## Tuning the mean nearest-neighbour distance of Al2Ni3Cu3 (P-4m2) by biaxial strain in the (110) plane

The question is which biaxial strain in the (110) plane brings the mean nearest-neighbour distance of Al2Ni3Cu3 (P-4m2) to 2.5002 Å, within 0.0008 Å. It is answered by PET-OMat-S calculations carried out with UPET. Runs are available at -1.5, -1, -0.5 and 0 % and at no intermediate or further settings.

At 0 %, the first calculation gives 2.5060 Å.

It is known that stretching a crystal usually moves its atoms apart. With the current value too high, this points to -1 % as the next setting. The run gave 2.4951 Å.

A linear estimate based on the last two runs gives -0.53 %. This is rounded to the nearest available setting, -0.5 %, which gives 2.5006 Å.

Since this is close enough to 2.5002 Å, the search is complete.